Among 11 films with (11-20) faces, I looked for an electron affinity of 4.447 eV to within 0.090 eV, calculating one candidate at a time with PBE0@PBE in GPAW. The geometries were relaxed beforehand, using PBE. I started from earlier calculations, which provide the band gap of every candidate, as listed below.

| candidate | crystal structure | film | band gap (eV) |
|---|---|---|---|
| AlGaInN3(11-20) | P3m1 | 9.9 Å | 2.6 |
| GaAlSb2(11-20) | R3m | 8.8 Å | 1.9 |
| La2SO2(11-20) | P-3m1 | 10.2 Å | 4.4 |
| Tl3ICl2(11-20) | P-6m2 | 9.2 Å | 4.1 |
| ZnCdSe2(11-20) | P3m1 | 6.3 Å | 3.4 |
| Al2GaAsP2(11-20) | P3m1 | 5.9 Å | 1.8 |
| AlGa2As2P(11-20) | P3m1 | 4.0 Å | 3.2 |
| GaInP2(11-20) | R3m | 8.1 Å | 2.7 |
| HfAlN2F(11-20) | P-6m2 | 6.6 Å | 1.9 |
| YAlO3(11-20) | R-3c | 5.3 Å | 6.3 |
| BeCdTeSe(11-20) | P3m1 | 10.4 Å | 3.1 |

For films with (11-20) faces, earlier results show a clear tendency: a larger band gap mostly comes with a smaller electron affinity. I let this guide the choice.

1. I started with Tl3ICl2(11-20), which gives 2.194 eV.
2. Falling short of the target, I turned to a crystal with a smaller band gap, Al2GaAsP2(11-20) at 1.8 eV. It gives 4.489 eV.

So this is the crystal the search was meant to find.